This workflow searches 14 crystals of space group P-6m2 for one whose band gap equals 2.07 eV to within 0.09 eV, calculating candidates one after another with r2SCAN+D4 in VASP 6.6.1.

The table below gives the mean atomic mass of each candidate, which is available before the search begins.

| candidate | mean atomic mass (u) |
|---|---|
| Al2CuAgO4 | 36 |
| Ga2SeS | 63 |
| CsCdCO3F | 46 |
| InTe | 121 |
| Al2SeS | 41 |
| AlB3N4 | 14 |
| RbCdCO3F | 40 |
| KCdCO3F | 33 |
| LiAl2AgO4 | 29 |
| GaBAsN | 42 |
| InSe | 97 |
| NaCdCO3F | 31 |
| Al2AgAuO4 | 53 |
| In2SeS | 85 |

For crystals of space group P-6m2, a higher mean atomic mass has mostly been found together with a smaller band gap in earlier results. The search uses this to decide which candidate to calculate next.

The first candidate is AlB3N4, whose band gap comes out as 3.03 eV. Since the result lies above the target, a crystal with a higher mean atomic mass is taken next: CsCdCO3F, at 46 u, which gives 2.11 eV. This crystal satisfies the target within the tolerance, which ends the search after two runs.